## Matching a wanted net spin moment per atom within crystals that contain oxygen

Question: which of 11 crystals that contain oxygen has a net spin moment per atom of 0.333 μB, within 0.010 μB? The net spin moment per atom is calculated one candidate at a time with RPBE in VASP. The crystal structures had been relaxed with PBEsol before these calculations.

Known densities of states near the Fermi level of the candidates, from earlier calculations:

```
candidate,structure,DOS within 0.2 eV of the Fermi level (states/eV per atom)
La2AlFeO6,P4/mmm,0.262
Sr2IrS2O2,I4/mmm,0.544
La2AlRuO6,P4/mmm,0.281
VTeO,Pmn2_1,0.579
FeRuAs2O6,R3m,0.654
BaRu2PbO6,I-42m,0.443
CaRu2PbO6,I-42m,0.615
BaTi3O6,R32,0.529
FeRuSb2O6,R3,0.642
VSO,Pmn2_1,0.461
FeRuBi2O6,R3,0.652
```

Among crystals that contain oxygen, a higher density of states near the Fermi level has mostly gone with a larger net spin moment per atom in earlier results. The search uses this to pick candidates.

First candidate: Sr2IrS2O2, net spin moment per atom 0.130 μB. The result is too low. Moving to a higher density of states near the Fermi level, FeRuAs2O6 at 0.654 states/eV per atom gives 0.471 μB. Linear estimate: target near density of states near the Fermi level 0.609 states/eV per atom. CaRu2PbO6, at 0.615 states/eV per atom, is closest among those left and gives 0.290 μB. Drawing a straight line through the last two results gives about 0.624 states/eV per atom for the density of states near the Fermi level. Of those left, FeRuSb2O6 (0.642 states/eV per atom) is nearest: 0.383 μB. The search ended without a match. Based on the results so far and the search rule, the wanted crystal should have a density of states near the Fermi level between 0.615 states/eV per atom and 0.642 states/eV per atom, but none of the untried candidates falls in that range. The closest result was that of CaRu2PbO6, at 0.290 μB.